A value of the strain along [010] under uniaxial stress is looked for at which the density of W3MoSe8 (Pmm2) lies within 0.020 g/cm³ of 9.029 g/cm³. The calculations are done in VASP with PBE+D3(BJ). Runs are restricted to a fixed set of settings, namely -3, -1.5, 0, +1.5 and +3 %.

The search is started at 0 %, where 8.922 g/cm³ is obtained. The result obtained so far is too low. This can be corrected by using the fact that stretching a crystal usually lowers its density. On that basis -3 % is chosen, giving 9.157 g/cm³.

By a linear estimate through the last two points, about -1.4 % would be needed. The run is therefore made at -1.5 %, the nearest available setting, and gives 9.040 g/cm³. The result is close enough to the target, 9.029 g/cm³, and no further runs are needed. In total, three runs were made.